Using VASP with PBEsol, we locate the strain along [010] under uniaxial stress at which TaNbW2Mo2 (Amm2) reaches a transverse strain of -0.349 % to within 0.060 %. The available settings are limited to -2, -1, +1 and +2 %.

Our starting point is -2 %, with a result of 0.660 %.

We know that a crystal that is stretched in one direction usually shrinks across it. As the present value is too high, the search continues with +1 % and obtains -0.311 %.

This lies within the tolerance of the target, and the search ends here.